For Ge2Sn2Te3Se (Cm), we look for the strain along [001] under uniaxial stress giving a transverse strain of −0.22 %, accepting results within 0.03 %. The calculations use r2SCAN in VASP. Runs are possible at -1.5, -0.75, +0.75 and +1.5 % and at no other setting.

We start at +1.5 %, which gives −0.27 %. Because a crystal that is stretched in one direction usually shrinks across it and the current value is too low, the workflow selects −0.75 % as the next setting. It returns 0.14 %. The runs at −0.75 % and +1.5 % fall on either side of the target. A run at +0.75 %, which lies between them, yields −0.13 %. As the neighbouring settings +0.75 % and +1.5 % bracket −0.22 % but both miss the tolerance, the search closes without a result. The nearest value is −0.27 %, obtained at +1.5 %, and a straight line between the two results meets the target at approximately +1.23 %.

A complete list of the runs, in chronological order, is given below.

| strain (%) | transverse strain (%) |
|---|---|
| 1.5 | −0.27 |
| −0.75 | 0.14 |
| 0.75 | −0.13 |